## Screening crystals that contain silicon for a crystal with a given effective hole mass

Among 13 crystals that contain silicon, we look for one with an effective hole mass of 1.464 mₑ, to within 0.200 mₑ. Calculations use LDA in SIESTA 5.4.2, one candidate per run. Before these calculations, the structures were relaxed with PBE. The table below lists the band gap for each candidate, taken from earlier calculations.

```
candidate      structure  band gap (eV)
ZrSi2GeO8           P2/m            1.2
CdSi2SnO7             C2            2.4
Si2Ge3               R3m            0.3
In2SiGeO7           Imma            1.2
SiCO4             P4/nbm            1.1
Si3GeSn4O16         Pmm2            1.4
TiSiO4           P-42_1m            1.4
HfSi4Ge2SnO16         C2            3.6
ZnSiN2               R3m            0.8
Si6SnC7              R3m            0.6
Al4SiO8             C2/m            4.4
SiGe                  Cm            0.5
MgZnSiGeO6            R3            3.3
```

Among crystals that contain silicon, a larger band gap has mostly gone with a larger effective hole mass in earlier results, and this guides which candidate we try.

The first candidate is ZnSiN2, with an effective hole mass of 0.593 mₑ. Because the result is too low, Si3GeSn4O16 is calculated next. Its band gap of 1.4 eV is larger, and it yields 1.443 mₑ. The value is within the tolerance, so the search ends with this crystal after two runs.